## Which of the crystals that contain germanium meets the band gap requirement

We search 12 crystals that contain germanium for a band gap of 4.90 eV within 0.20 eV, running HSE06@PBE in GPAW 26.7.0 on one candidate after another. The crystal structures come from an earlier relaxation with PBEsol. Below, the table shows the mean atomic mass already available for all candidates.

```
candidate  structure  mean atomic mass (u)
Si2GeSnO8         P3                    31
Si3Ge3Sn2         Cm                    67
K3AuGe4         Pmmn                    76
Si3Ge3N8          Cc                    30
GeSn3O8           P2                    46
SiGe3O8           P2                    31
Hf2SiGeO8       P3m1                    49
K2GeF6         P-3m1                    29
ZrGeO4        Pmn2_1                    38
GeTeO4          Cmmm                    44
GeSn3O8         P2/m                    46
YTaSiGeO8      I-4m2                    42
```

For crystals that contain germanium, earlier results link a higher mean atomic mass to a smaller band gap in most cases, and the search follows this trend.

1. The first candidate is GeSn3O8 (P2/m), with a band gap of 2.73 eV.
2. That is too low, so the next candidate has a lower mean atomic mass: Si2GeSnO8, at 31 u. It gives 4.75 eV.

That value meets the target, which identifies this crystal and ends the search.